The aim is to find, among 10 crystals of space group P4/mmm, a crystal whose density of states near the Fermi level equals 0.12 states/eV per atom to within 0.01 states/eV per atom. Candidates are evaluated successively by r2SCAN+rVV10 calculations with VASP 6.6.1. Prior to these calculations, all structures had been relaxed using PBE. For every candidate, the mean atomic mass is available beforehand and is summarized in the table.

| candidate | mean atomic mass (u) |
|---|---|
| FePd | 81.13 |
| ZrNbPb2O6 | 69.45 |
| NaBi | 115.98 |
| Sr2NbBiO6 | 57.31 |
| YHfRu2 | 117.38 |
| CaCuO2 | 33.91 |
| NbCr3N4 | 38.12 |
| MnPd | 80.68 |
| Ca2TiRuO6 | 32.51 |
| SrFeCO2 | 37.49 |

Among crystals of space group P4/mmm, previous calculations indicate that a higher mean atomic mass generally accompanies a higher density of states near the Fermi level, and the selection is made accordingly.

We begin with SrFeCO2, for which the density of states near the Fermi level comes out as 0.23 states/eV per atom. This result is too high, so a crystal with a lower mean atomic mass is chosen next: Ca2TiRuO6, with a mean atomic mass of 32.51 u. It gives 0.12 states/eV per atom. This identifies the crystal sought, and no further candidates need to be examined.